ZrN (rock salt): the biaxial strain in the (001) plane that gives a wanted product of resistivity and mean free path

Question: which biaxial strain in the (001) plane gives ZrN (rock salt) a product of resistivity and mean free path of 6.82 ×10⁻¹⁶ Ω m², to within 0.02 ×10⁻¹⁶ Ω m²? Runs with the unnamed plane-wave code at the PBEsol level settle it. The calculations are limited to 0, +1.2, +2.4 and +3.6 %.

At 0 %, the starting value is 6.55 ×10⁻¹⁶ Ω m². With the first run at an extreme setting and its value too low, the search can only continue to one side. +1.2 % gives 6.72 ×10⁻¹⁶ Ω m².

A straight line through the last two runs reaches the target near +1.9 %. The nearest available setting, +2.4 %, gives 6.82 ×10⁻¹⁶ Ω m². The result is within tolerance, which ends the search after three runs.